# Finding the strain along [0001] under uniaxial stress that gives MgSiO3 (R-3) a target maximum zone-centre phonon frequency without LO shift

Calculations with r2SCAN+rVV10 in the unnamed code are used to find out at which strain along [0001] under uniaxial stress the maximum zone-centre phonon frequency without LO shift of MgSiO3 (R-3) equals 803 cm⁻¹, to within 2 cm⁻¹. Calculations are possible at -2, -1, 0, +1 and +2 %. Settings in between these values are not covered.

At +1 %, the first calculation gives 795 cm⁻¹. The value is too low. Since one run alone does not tell which direction raises it, a second run follows at +2 %, giving 787 cm⁻¹. The last two results define a straight line that reaches the target at about 0.0 %. Since the closest setting available is 0 %, the next run uses it and gives 802 cm⁻¹. That is close enough to the target of 803 cm⁻¹, and the search stops after three runs.

All of the runs from the steps above are collected here in the order they were carried out.

| strain (%) | max. phonon at Γ, no LO shift (cm⁻¹) |
|---|---|
| 1 | 795 |
| 2 | 787 |
| 0 | 802 |